Finding the strain along [11-20] under uniaxial stress at which In4Te2SeS (P3m1) reaches a target volume per atom

Using PET-OMat-S+D3(BJ) in UPET, we search for the strain along [11-20] under uniaxial stress at which the volume per atom of In4Te2SeS (P3m1) equals 31.58 Å³ within 0.01 Å³. In this exercise, calculations are limited to -1, -0.5, 0, +0.5 and +1 %.

Our first run is at 0 %. The result is 31.51 Å³. The current value is too low. We know that stretching a crystal usually gives it more volume. That points to +1 % as the next setting, and it gives 31.64 Å³.

Fitting a straight line through the last two runs gives about +0.54 % for the target. The next run is therefore at +0.5 %, the nearest available setting, and gives 31.58 Å³. The result is within the tolerance, and the search is finished after three runs.